I wanted to find the biaxial strain in the (0001) plane at which AgInTe2 (P3m1) had a density of 6.08 g/cm³, to within 0.01 g/cm³, and ran PBEsol calculations in VASP 6.6.1 to find it. Runs were possible at -1.6, -0.8, 0, +0.8 and +1.6 % and at no other settings.

I started at 0 %, which gave 5.97 g/cm³. With the result too low, I used the fact that stretching a crystal usually lowers its density to pick the side of the next step. -0.8 % gave 6.03 g/cm³. A straight line through the last two runs reached the target at about -1.47 %. The nearest available setting was -1.6 %, which gave 6.09 g/cm³. Since that was close enough to 6.08 g/cm³, no further runs were needed.